## Pressure as a control on the density of Ge5Sn (Cm)

Calculations with PET-MAD-S 1.6 in UPET 0.3.1 are used to determine the pressure at which Ge5Sn (Cm) has a density of 5.51 g/cm³, to within 0.01 g/cm³. No settings other than 0, 0.5, 1, 1.5 and 2 GPa were considered in the runs.

At 0 GPa, the initial run returns 5.33 g/cm³. The current value is too low, and the physics offers a clear guide here: pressure raises the density. Following this, the search turns to 1 GPa, where the value is 5.42 g/cm³. From a linear estimate based on the last two runs, the target should lie near 2.00 GPa. A run at the nearest available setting, 2 GPa, gives 5.51 g/cm³. This meets the target of 5.51 g/cm³ within the tolerance, which concludes the search after three runs.